## Which of the crystals of space group C2/m has the wanted band gap

Which of these 11 crystals of space group C2/m reaches a band gap of 3.0 eV within 0.2 eV? Running them in turn with HSE06 in VASP 6.6.1.

Mean nearest-neighbour distance of the candidates, from earlier calculations:

```
candidate  mean nearest-neighbour distance (Å)
SrCa2Te3                                3.2111
Mg2HgC3N6                               1.4876
SnPb5Se6                                3.0501
LaInAu2O4                               2.0788
SiO2                                    1.7636
YAl2Cu3O6                               1.8973
MgVO2                                   2.0921
Nb2O5                                   1.8434
ZrHf2TiO8                               2.0077
Sc2Ge2O7                                1.8021
LaAlCu2O4                               1.9020
```

We pick using a trend seen before in crystals of space group C2/m. Those with a larger mean nearest-neighbour distance mostly have a smaller band gap. The trend is not assumed beyond crystals of space group C2/m. SrCa2Te3 first. Result: 2.4 eV. Under target, so smaller mean nearest-neighbour distance next. Candidate SnPb5Se6, mean nearest-neighbour distance 3.0501 Å. Result: 0.6 eV. Wrong direction with SnPb5Se6, despite its mean nearest-neighbour distance. Keep searching. Under target, so smaller mean nearest-neighbour distance next. Candidate MgVO2, mean nearest-neighbour distance 2.0921 Å. Result: 2.9 eV. That matches the target of 3.0 eV. This is the crystal we looked for.